We search 16 crystals that contain niobium for a crystal with a bulk modulus of 212.33 GPa, accepting deviations up to 6.00 GPa. Each candidate is calculated separately with PET-OMat-S in UPET 0.3.1. Values of the volume per atom from earlier calculations are available for all candidates and are listed below.

| candidate | volume per atom (Å³) |
|---|---|
| Nb3Co6AgW3 (Cm) | 13.85 |
| Nb3P2C (R32) | 14.81 |
| Ta2Nb3P5 (P-6m2) | 16.10 |
| TaNbWSi6 (P2) | 14.35 |
| Ti3NbSi4 (Pmm2) | 15.29 |
| TaNbNiMo3 (Cmm2) | 15.74 |
| NbGa2Ni9 (P4/mmm) | 11.72 |
| Hf4TiNbN6 (P3m1) | 11.24 |
| NbV2C (Cmcm) | 12.04 |
| Nb3CN2 (I4/mmm) | 11.26 |
| Nb2FeCoS2 (Pm) | 15.11 |
| NbAl5 (R-3c) | 16.37 |
| TaNbMo2P4 (Imm2) | 15.24 |
| Ta4NbC4 (I4/m) | 12.33 |
| Nb3V2N5 (R-3m) | 10.15 |
| ZrHfNbNiSi4 (Pm) | 15.73 |

In earlier results for crystals that contain niobium, those with a larger volume per atom have mostly shown a lower bulk modulus, and the selection of candidates relies on this.

We begin with Nb3V2N5, and the calculation gives 275.64 GPa.

Because the last result is too high, we move to Ta4NbC4, whose volume per atom of 12.33 Å³ is larger. The calculation yields 276.64 GPa.

With Ta4NbC4 the value moved in the wrong direction, so the volume per atom alone does not decide the result. Nevertheless, the search is continued. Since the result lies above the target, we turn to a crystal with a larger volume per atom, namely Nb3P2C at 14.81 Å³. It gives 198.64 GPa.

From the last two results on a straight line, the target lies at about 14.37 Å³ in volume per atom. The run on TaNbWSi6 (14.35 Å³) gives 191.04 GPa.

For TaNbWSi6 the result departs from the target instead of approaching it, so the volume per atom cannot be all that matters. The search goes on from here. Since the result lies below the target, we turn to a crystal with a smaller volume per atom, namely Nb3Co6AgW3 at 13.85 Å³. It gives 208.55 GPa.

This crystal thus meets the target within the tolerance, which concludes the search after five runs.